Here the search runs over crystals, not settings: 12 crystals of four elements, each calculated in turn with PBEsol in VASP 6.6.1, until one has a maximum zone-centre phonon frequency without LO shift of 617 cm⁻¹ within 20 cm⁻¹.

Each candidate's volume per atom is known from earlier calculations and is shown below.

| candidate | structure | volume per atom (Å³) |
|---|---|---|
| Ba2TiPbO6 | P4mm | 14.4 |
| HfTiGe2O8 | C2/m | 10.4 |
| AlGa3P3N | R3m | 17.6 |
| LiCu4BiO4 | C2 | 13.2 |
| NaLiAl2O4 | C222_1 | 11.6 |
| KLiH2S2 | P-4m2 | 19.4 |
| NaAgBrF | R3m | 18.9 |
| AlCu2BS4 | I-4 | 15.9 |
| YScBN3 | Imm2 | 11.6 |
| LiLaCdAs2 | Pmmm | 21.1 |
| AlGaIn2As4 | Pmm2 | 25.4 |
| Mg4TiSnO8 | F-43m | 10.9 |

Earlier results for crystals of four elements show that those with a larger volume per atom mostly have a lower maximum zone-centre phonon frequency without LO shift. We use this to guide the choice. We start with Mg4TiSnO8. Its maximum zone-centre phonon frequency without LO shift comes out as 736 cm⁻¹. This lies above the target. A crystal with a larger volume per atom comes next, namely YScBN3 (11.6 Å³), and the result is 676 cm⁻¹. To come down, we choose Ba2TiPbO6, whose volume per atom is larger, at 14.4 Å³. Its result is 708 cm⁻¹. The result for Ba2TiPbO6 moved away from the target, against the rule of thumb, so volume per atom is not all that counts. We continue the search. Since the value is too high, the next candidate has a larger volume per atom: AlCu2BS4 with 15.9 Å³, giving 617 cm⁻¹. That matches 617 cm⁻¹ closely enough, and we have found our crystal.